Calculations with PBE+D3 in VASP were used to find the strain along [0001] under uniaxial stress at which CdSe (wurtzite) has a maximum zone-centre phonon frequency without LO shift of 180.2 cm⁻¹, within 0.7 cm⁻¹. No runs can be made at settings other than -3, -1.5, 0, +1.5 and +3 %.

A first run was made at 0 % and gave 185.6 cm⁻¹. Too high a value was obtained, and one run does not show which way to go. A second run at -1.5 % gave 188.6 cm⁻¹. A straight line through the last two results gives about +2.7 % for the target. The nearest available setting is +3 %, which gave 178.7 cm⁻¹. The results at 0 % and +3 % lie on either side of the target. A run at +1.5 %, in between, gave 182.3 cm⁻¹. No setting was found that meets the tolerance. The target of 180.2 cm⁻¹ lies between the results for the neighbouring settings +1.5 % and +3 %, but neither is close enough. The closest is +3 %, with 178.7 cm⁻¹. A straight line between the two results reaches the target at about +2.4 %.

The table below gives every run mentioned above, in the sequence in which it was carried out.

| strain (%) | max. phonon at Γ, no LO shift (cm⁻¹) |
|---|---|
| 0 | 185.6 |
| -1.5 | 188.6 |
| 3 | 178.7 |
| 1.5 | 182.3 |